We look for a bulk modulus of 169.6 GPa, within 5.0 GPa, among 12 crystals that contain antimony. The bulk modulus is calculated with PBEsol in CP2K, one candidate at a time.

Here is the mean nearest-neighbour distance of each candidate, as found in earlier calculations.

| candidate | structure | mean nearest-neighbour distance (Å) |
|---|---|---|
| BaPd2SbP | P4mm | 2.6893 |
| VFeSb | half-Heusler | 2.4971 |
| ScNiSb | half-Heusler | 2.6278 |
| BaSr3Sb2O | I4mm | 2.9148 |
| Au2Sb | cubic Laves | 2.9498 |
| AlIn2SbAs2 | Imm2 | 2.6222 |
| AlGaIn2Sb4 | P3m1 | 2.7422 |
| AlSb | zinc blende | 2.6959 |
| BiSb6As | R3m | 2.8778 |
| Bi2SbTe3 | P-3m1 | 3.2054 |
| TaFeSb | half-Heusler | 2.5642 |
| LaSb | rock salt | 3.2466 |

Earlier results for crystals that contain antimony show that those with a larger mean nearest-neighbour distance mostly have a lower bulk modulus. We use this to guide the choice.

1. We begin with BiSb6As and get 43.0 GPa.
2. This is too low, so we go to a crystal with a smaller mean nearest-neighbour distance. That is VFeSb, with 2.4971 Å. Its result is 172.0 GPa.

VFeSb gives 172.0 GPa. That meets the target of 169.6 GPa. It took two runs.